## Matching a desired mean nearest-neighbour distance within crystals of space group P3m1

Which of 9 crystals of space group P3m1 has a mean nearest-neighbour distance of 2.49 Å, within 0.03 Å? Candidates are calculated one at a time with PBEsol in VASP 6.6.1.

Below, each candidate is listed with its known mean atomic mass.

| candidate | mean atomic mass (u) |
|---|---|
| Ga2InAs2N | 69.7 |
| Hf3Ta2 | 179.5 |
| MgCdTeSe | 85.8 |
| LaLu3O6 | 76.0 |
| SiGe2Pb | 95.1 |
| Si7Ge4PbC4 | 46.4 |
| ScGa2InO6 | 39.5 |
| Cu2AsBr | 70.5 |
| HfSiGe2O8 | 40.0 |

Earlier results are available for crystals of space group P3m1. They show that the mean nearest-neighbour distance mostly rises with the mean atomic mass, so a higher mean atomic mass points to a larger mean nearest-neighbour distance. This guides the selection.

Starting with HfSiGe2O8, the result is 1.70 Å. Since the value is too low, SiGe2Pb is taken next for its higher mean atomic mass of 95.1 u. The result is 2.50 Å. This crystal meets the target within the tolerance. The search is complete.